Which of these 10 single layers has an in-plane Young's modulus of 126.3 N/m, within 3.0 N/m? The in-plane Young's modulus is calculated with GFN1-xTB in tblite 0.8.0, one candidate at a time.

The table below lists the mean nearest-neighbour distance of each candidate, as found in earlier calculations.

```
candidate  mean nearest-neighbour distance (Å)
SiC                                      1.836
B3PN2                                    1.539
WSe2                                     2.523
Mo3Se2S4                                 2.483
Nb3Se2S4                                 2.462
NbSe2                                    2.545
Zr3SnS8                                  2.511
MoSeS                                    2.502
GeSiC2                                   1.843
NbWSeS3                                  2.421
```

Since earlier results for single layers show a larger mean nearest-neighbour distance mostly going with a lower in-plane Young's modulus, the search follows that pattern when choosing candidates.

Starting with GeSiC2, we get 119.4 N/m. That is too low, so next comes a crystal with a smaller mean nearest-neighbour distance: SiC, at 1.836 Å. It gives 124.5 N/m. This crystal is the one we were after, and the search ends.